## Share of Si replaced by Sn required for a target band gap in SiO2 (P6_3/mmc)

Calculations with r2SCAN, carried out in VASP, were used to determine the share of Si replaced by Sn at which the band gap of SiO2 (P6_3/mmc) equals 3.71 eV within 0.06 eV. Calculations are available only at the following settings: 0, 25, 50, 75 and 100 %.

The search begins at 0 %, where the result is 6.05 eV.
The search began at the end of the range of settings. That result exceeded the target, which leaves settings in only one direction. Accordingly, 50 % followed, with a result of 3.75 eV.
With this result the target of 3.71 eV is met within the tolerance, and the search ends.